To find which of 13 crystals that contain cobalt reaches a formation energy of -0.4722 eV/atom (within 0.0200 eV/atom), I calculated candidates one after the other using WC in Quantum ESPRESSO. Earlier calculations already give the mean nearest-neighbour distance of every candidate, listed below.

```
candidate             mean nearest-neighbour distance (Å)
AlCo2Ag (P-6m2)                                     2.496
Co3Tc (Cu3Au type)                                  2.494
AlCoNiIr (F-43m)                                    2.507
ZrCo2Sn (Heusler)                                   2.689
Al2Co (antifluorite)                                2.428
Al3Co4Ge (Pmmm)                                     2.427
AlCoAgIr (F-43m)                                    2.615
CoTc3 (Cu3Au type)                                  2.643
CoSi2 (fluorite)                                    2.304
Al2CoCu (Heusler)                                   2.500
FeCoB2 (P2_1/m)                                     1.967
CoSi (CsCl type)                                    2.388
AlCoCuIr (F-43m)                                    2.517
```

To choose, I relied on what earlier results show for crystals that contain cobalt: where the mean nearest-neighbour distance is larger, the formation energy is mostly higher too.

I started with Al2CoCu, which gave -0.3663 eV/atom. The value was above the target. Going to a smaller mean nearest-neighbour distance meant Al3Co4Ge, at 2.427 Å, which gave -0.4722 eV/atom. Since this is within the tolerance, this crystal is the answer, found after two runs.